This section searches for the strain along [100] under uniaxial stress that gives ScCu2PS2 (I4/mmm) a mean nearest-neighbour distance of 2.385 Å, with a tolerance of 0.001 Å. All runs use PET-OMAD-S, as implemented in UPET. Calculations are available only at -3, -2, -1 and 0 %.

At 0 %, the first run yields 2.390 Å. So far the value is too high. The next setting, -2 %, is chosen on the side indicated by the fact that stretching a crystal usually moves its atoms apart, and it gives 2.380 Å.

A linear estimate from the last two runs places the target near -1.0 %. The closest setting that can be run is -1 %, and it gives 2.385 Å. At -1 %, with 2.385 Å, the result lies within the tolerance, and the search ends after three runs.